This section looks for the strain along [001] under uniaxial stress that brings the uniaxial stress of HfNb2MoC4 (C2/m) to 5.4 GPa within 0.6 GPa. Each run is an r2SCAN calculation in VASP 6.6.1. Calculations are limited to this set: -1.5, -0.75, +0.75 and +1.5 %.

At +0.75 %, our first calculation gives 2.8 GPa.

We know that more stretching needs more tensile stress. With the current value too low, that points towards +1.5 %, and the run there gives 5.5 GPa.

That falls within the tolerance, so the search is finished.